The task is to find the biaxial strain in the (11-20) plane at which the volume per atom of HfZn2SnO6 (R3) reaches 11.47 Å³, within 0.03 Å³. Calculations with SevenNet-0 in SevenNet 0.13.0 answer this. Calculations are available only at -2.4, -1.2, 0, +1.2 and +2.4 %.

The starting point is 0 %. There the value is 11.80 Å³. A result that is too high calls for a change of setting. The change is chosen because stretching a crystal usually gives it more volume. -2.4 % is taken next. It yields 11.49 Å³. This value is close enough to the target. The search is complete.